# Finding the pressure that gives GaN5O14 (I-4) a chosen band gap

Calculations with HSE06@PBE in GPAW 26.7.0 are used to find the pressure at which the band gap of GaN5O14 (I-4) comes to 4.114 eV, within 0.010 eV. The calculations start from structures that had been relaxed beforehand with r2SCAN+D3(BJ). Runs are possible at 0, 1.5, 3 and 4.5 GPa, and not at any setting in between.

Starting at 4.5 GPa, the calculation gives 4.189 eV.

The search began at the edge of the available settings, where the result came out too high. This leaves one direction open, and the run with 1.5 GPa gives 4.120 eV. This meets the target of 4.114 eV within the tolerance, and no further runs are needed.